We ask which of 10 crystals of space group Cm has a Young's modulus of 32 GPa, within 5 GPa, and calculate the Young's modulus one candidate at a time with MACE-MPA-0 in MACE. Previous calculations supply the mean nearest-neighbour distance for each candidate, listed here.

```
candidate     mean nearest-neighbour distance (Å)
ZrTa3Nb2N3                                  2.172
AlGa2In3P6                                  2.453
Si5Ge2C3                                    2.000
CoNi2PdSi8                                  2.339
Al2GaInSe6                                  2.460
MnCd5Te4Se2                                 2.711
Ga5InAs2N4                                  2.075
Y2Al3GaN6                                   1.967
Ga6In2SbAsP6                                2.431
Ga3InAs4                                    2.510
```

The choice follows a trend in earlier results for crystals of space group Cm: a larger mean nearest-neighbour distance usually comes with a lower Young's modulus.

1. Ga3InAs4 comes first and gives 69 GPa.
2. The result exceeds the target. We therefore pick MnCd5Te4Se2, whose mean nearest-neighbour distance is larger at 2.711 Å, and obtain 35 GPa.

It is the crystal the search is after, so no further candidate is checked.